The aim of this part is to find the biaxial strain in the (0001) plane at which the volume per atom of Li2ZnCdP2 (R3m) reaches 16.511 Å³, to within 0.050 Å³, using PET-OMAD-S calculations in UPET. Only the settings -2, -1, 0, +1 and +2 % were available for the runs.

A first run was made at +2 % and gave 17.299 Å³. It is known that stretching a crystal usually gives it more volume. As the current value was too high, this pointed towards +1 %, and that run returned 17.040 Å³. According to a straight line through the last two points, the target lies at about -1.0 %. The nearest setting that can be used is -1 %, which gives 16.537 Å³. This meets the target of 16.511 Å³ within the tolerance, which brought the search to an end.

To give a complete picture, the runs are set out below in the same order in which they were made.

| strain (%) | volume per atom (Å³) |
|---|---|
| 2 | 17.299 |
| 1 | 17.040 |
| -1 | 16.537 |